For SnS2 (CdI2 type), the question is what biaxial strain in the (0001) plane gives a mean nearest-neighbour distance of 2.563 Å, within 0.001 Å. Runs at different settings were calculated in VASP 6.6.1 with r2SCAN+rVV10. No settings other than -0.75, 0, +0.75 and +1.5 % can be used in the calculations.

At 0 %, the first calculation gives 2.570 Å. The current result is too high. From physics it is known that stretching a crystal usually moves its atoms apart. Following this, the next run used -0.75 % and gave 2.562 Å.

This meets the target of 2.563 Å within the tolerance, and the search ends. If the runs are interpolated, the setting for exactly 2.563 Å comes out as about -0.656 %.